## Search for the biaxial strain in the (0001) plane that gives VSiC2 (P3m1) a target density

The question is at which biaxial strain in the (0001) plane the density of VSiC2 (P3m1) reaches 3.87 g/cm³, within 0.01 g/cm³. Calculations with PET-OMAD-S in UPET answer it. Only the settings -1.6, -0.8, 0, +0.8 and +1.6 % are available for runs.

The first setting is 0 %. It yields 3.95 g/cm³. Status: the value is too high. Known relation: stretching a crystal usually lowers its density. Next setting: +1.6 %. Result: 3.87 g/cm³. The condition is fulfilled. No further runs are needed.